This brief searches 10 sheets that contain tin for one whose band gap is 1.90 eV, to within 0.10 eV. Each candidate is calculated in turn with r2SCAN, using the unnamed code. The table lists the mean nearest-neighbour distance of each candidate, taken from earlier calculations.

| candidate | mean nearest-neighbour distance (Å) |
|---|---|
| MgGeSn2O4 | 2.0168 |
| Sn3SeS5 | 2.5871 |
| MgSn5O6 | 2.1139 |
| Sn2AsPCl2 | 2.4059 |
| Sc2SnTe4 | 2.9638 |
| ZrHfSn2Se8 | 2.6879 |
| VSnS4 | 2.4378 |
| TiSnSe4 | 2.6040 |
| TiSn2Se3S3 | 2.5291 |
| MgGe4SnO6 | 2.0054 |

For sheets that contain tin, earlier results suggest that the mean nearest-neighbour distance and the band gap tend to move in opposite directions. Candidates with a larger mean nearest-neighbour distance are therefore expected to have a smaller band gap.

First in line is TiSnSe4, with a calculated value of 0.00 eV. The result lies below the target. The next candidate therefore has a smaller mean nearest-neighbour distance: MgSn5O6, at 2.1139 Å, which gives 3.02 eV. A linear estimate based on the last two results points to a mean nearest-neighbour distance of about 2.2957 Å, and Sn2AsPCl2, the nearest remaining candidate at 2.4059 Å, yields 1.93 eV. This crystal meets the target within the tolerance, which ends the search after three runs.